### Locating the biaxial strain in its plane at which CdCl2 (single layer) reaches the wanted band gap

At which biaxial strain in its plane does the band gap of CdCl2 (single layer) come to 3.88 eV, within 0.01 eV? We answer this with PW91 runs in VASP. The only settings we can calculate are -1, 0, +1 and +2 %.

We start at -1 % and get 3.91 eV. The value from the first run, at an end of the range, is too high. The search therefore continues on the remaining side with +1 %, and the result is 3.85 eV. From the last two runs a straight line gives roughly 0.0 %. We take 0 % as the nearest setting. Result: 3.88 eV. The value is close enough to 3.88 eV, so the search closes after three runs.

Here are the runs from this entry, in the order they ran.

| strain (%) | band gap (eV) |
|---|---|
| -1 | 3.91 |
| 1 | 3.85 |
| 0 | 3.88 |